The task is to find, among 9 crystals of space group Cm, one with a band gap of 3.379 eV within 0.100 eV. Each candidate is calculated in turn with PBEsol in GPAW. All structures come from an earlier relaxation with LDA, a different method.

The mean atomic mass of each candidate is already known:

<table>
<tr><th>candidate</th><th>mean atomic mass (u)</th></tr>
<tr><td>AlB5N6</td><td>13.8</td></tr>
<tr><td>TiZnWO6</td><td>43.7</td></tr>
<tr><td>Cr3Ag3Te3SeS2</td><td>83.8</td></tr>
<tr><td>Al3B5N8</td><td>15.4</td></tr>
<tr><td>TiZnMoO6</td><td>33.9</td></tr>
<tr><td>Y2ScAlGaIn3N8</td><td>48.5</td></tr>
<tr><td>Ga3AlAs4</td><td>67.0</td></tr>
<tr><td>TiZnTeO6</td><td>37.4</td></tr>
<tr><td>GaAlAs2</td><td>61.6</td></tr>
</table>

To choose the next candidate, use the trend seen earlier for crystals of space group Cm: those with a higher mean atomic mass mostly have a smaller band gap.

Starting with Y2ScAlGaIn3N8, the result is 1.263 eV. Below the target: a lower mean atomic mass is needed, and Al3B5N8, at 15.4 u, gives 1.698 eV. The result lies below the target, so AlB5N6, whose mean atomic mass is lower at 13.8 u, is tried. It gives 4.418 eV. Based on the results so far and the search rule, the mean atomic mass of the wanted crystal should lie between 13.8 u and 15.4 u. None of the untried candidates has a value there, so the search stops without a result. The closest value, 4.418 eV, belongs to AlB5N6.